## The biaxial strain in the (001) plane at which Ga2InN3 (Cm) reaches a target mean nearest-neighbour distance

We determine the biaxial strain in the (001) plane at which Ga2InN3 (Cm) has a mean nearest-neighbour distance of 1.950 Å. The tolerance is 0.001 Å. Calculations use PBEsol as implemented in Quantum ESPRESSO. Calculations are available only at -3, -2, -1 and 0 %.

We begin with -1 %, which gives 1.966 Å. The result to date is too high. The next step follows from the fact that stretching a crystal usually moves its atoms apart. Setting -3 % gives 1.950 Å. This agrees with the target within the tolerance, and the search ends.